### A chosen minimum direct gap for TaNbO5 (Pm), reached by varying the strain along [100] under uniaxial stress

The target for TaNbO5 (Pm) is a minimum direct gap of 3.654 eV, within 0.010 eV. The setting to find is the strain along [100] under uniaxial stress, and G0W0@PBE calculations in VASP are used for it. The crystal structures were relaxed beforehand with PBEsol. Only a fixed set of settings can be run here: -1, 0, +1 and +2 %.

At +2 %, the result is 3.946 eV. We started at the end of the range, and the result came out too high. That leaves settings on one side only. Next is 0 %, which gives 3.699 eV. The last step helped but fell short, so we go on to -1 %, which gives 3.661 eV. That is within the tolerance, so the search stops here.